At which biaxial strain in the (001) plane does the volume per atom of AuTe2I (Pmma) reach 29.076 Å³, within 0.040 Å³? Answered by PBEsol calculations in GPAW. Choice of setting is restricted to -3, -2, -1 and 0 %.

Start at -2 %, giving 29.340 Å³.

So far the value is too high. It is known that stretching a crystal usually gives it more volume, so the next run uses -3 % and gives 29.078 Å³.

This lies within tolerance. No further runs are needed.